# Strain along [1-100] under uniaxial stress as a control on the mean nearest-neighbour distance of Al4Te2SeS (P3m1)

Calculations with PBE+D3(BJ) in VASP 6.6.1 serve to locate the strain along [1-100] under uniaxial stress at which Al4Te2SeS (P3m1) reaches a mean nearest-neighbour distance of 2.5113 Å, within 0.0008 Å. Runs are possible at -2, -1, 0, +1 and +2 % only, so the answer has to be one of these settings.

A first run is made at +1 % and gives 2.5189 Å.

So far the result is too high, and because stretching a crystal usually moves its atoms apart, the search moves to -1 %. There the calculation gives 2.5109 Å. This is within the tolerance, and the search ends after two runs.